**Finding the biaxial strain in the (001) plane that gives WO2 (rutile) the wanted density**

At which biaxial strain in the (001) plane does the density of WO2 (rutile) reach 10.98 g/cm³, within 0.02 g/cm³? To answer this I ran calculations with PBEsol in VASP. Runs are possible only at the following settings: -0.8, 0, +0.8 and +1.6 %.

The starting point was 0 %, where the result was 10.86 g/cm³. With the result too low, I relied on the fact that stretching a crystal usually lowers its density. That points towards −0.8 %, which gave 10.97 g/cm³. With this result the target is met within the tolerance, after two runs.